Here we look for the strain along [0001] under uniaxial stress at which the uniaxial stress of NbAl5 (P6_322) equals 3.032 GPa, within 0.300 GPa, based on PET-MAD-S 1.6 calculations in UPET 0.3.1. Runs are available only at the following settings: -1.6, -0.8, +0.8 and +1.6 %.

The search starts at +0.8 %, which gives 1.410 GPa. The value so far is too low. Since more stretching needs more tensile stress, the next setting to try is +1.6 %, and it gives 2.860 GPa. That is within the tolerance, so the search ends here.